For TiSeS (single layer), the film height should come to 3.01 Å, within 0.01 Å. Calculations with PBE in VASP 6.6.1 determine the biaxial strain in its plane needed. Calculations are available only at the following settings: -2.4, -1.2, 0, +1.2 and +2.4 %.

At 0 %, the result is 2.96 Å.

Since the result is too low and one run cannot tell the direction, a second run follows at +2.4 %. It gives 2.89 Å.

The last two runs, joined by a straight line, point to about -1.7 %. The run at -1.2 %, the nearest setting, gives 3.00 Å.

With this value inside the tolerance, no further runs are needed.